# Finding the biaxial strain in the (001) plane that gives SiGeO4 (Cmmm) a chosen band gap

Using G0W0@PBE in VASP 6.6.1, we will search for the biaxial strain in the (001) plane at which the band gap of SiGeO4 (Cmmm) comes to 5.558 eV, allowing a deviation of 0.030 eV. Before these calculations, the crystal structures had been relaxed with PBEsol. You cannot pick any value you like here. Runs are possible at -2, -1, 0, +1 and +2 %, and at no other settings.

As a first run, we take 0 %. This gives 5.370 eV. The value is too low. To learn which way to move, we need a second point, so we run at +2 % and get 5.063 eV.

A straight line through the last two runs reaches the target at about −1.2 %. The nearest available setting is −1 %, which gives 5.548 eV. That is within the tolerance of the target, so the search is finished.